# Search for a specified transverse speed of sound in crystals that contain fluorine

The aim is to find, among 11 crystals that contain fluorine, one whose transverse speed of sound equals 2.6 km/s within 0.1 km/s. Candidates are calculated one at a time with optB88-vdW, using SIESTA 5.4.2.

The candidates and their known mean atomic mass are as follows.

| candidate | mean atomic mass (u) |
|---|---|
| AlF3 (R-3c) | 20.99 |
| GaF3 (R-3c) | 31.68 |
| Sr2NF (R-3m) | 52.06 |
| SrF2 (fluorite) | 41.87 |
| PbF2 (fluorite) | 81.73 |
| CaCdPF (P4/nmm) | 50.62 |
| HgF2 (fluorite) | 79.53 |
| SrPbF4 (R-3m) | 61.80 |
| InF3 (R-3c) | 42.95 |
| CdF2 (fluorite) | 50.14 |
| BaSrF4 (R-3m) | 50.16 |

Among crystals that contain fluorine, a higher mean atomic mass mostly goes with a lower transverse speed of sound, according to earlier results. The search uses this trend.

HgF2 is calculated first and gives a transverse speed of sound of 1.2 km/s.

The value is too low. We therefore turn to BaSrF4, whose mean atomic mass is lower at 50.16 u, and obtain 2.6 km/s.

The search is thus complete after two runs, with this crystal as the result.